The task is to determine the pressure that brings the change in volume per atom of Na3SbAs2Cl2 (Fmm2) to -13.5 % ± 0.5 %, by calculations with LDA in CP2K 2026.2. Calculations are available only at 1.5, 3, 4.5 and 6 GPa.

The search begins at 1.5 GPa, which gives -4.6 %.

A value too high at the extreme setting leaves settings on one side only. Of these, 3 GPa comes next. Its result is -8.2 %.

The value moved toward the target without reaching it, so the search continues to 4.5 GPa. There the result is -11.1 %.

By a linear estimate from the two most recent runs, the target lies at about 5.7 GPa. At 6 GPa, the nearest available setting, the result is -13.6 %.

This is within the tolerance, and the search ends.